At which strain along [100] under uniaxial stress does InAgBrCl (Amm2) reach a minimum direct gap of 2.361 eV, within 0.008 eV? We settle this with LAK calculations done in VASP 6.6.1. We did not relax the structures with the same method. They had been relaxed with rev-vdW-DF2 before these calculations. The setup allows runs at -1.5, -1, -0.5 and 0 % only, and nothing in between.

A first run at 0 % yields 2.389 eV.

The first run already used the setting at the end of the range, and its value came out too high. Only settings on one side remain, so the next run used -0.5 %, which gave 2.362 eV.

The value is within the tolerance, and we stopped the search at this point, after two runs in total.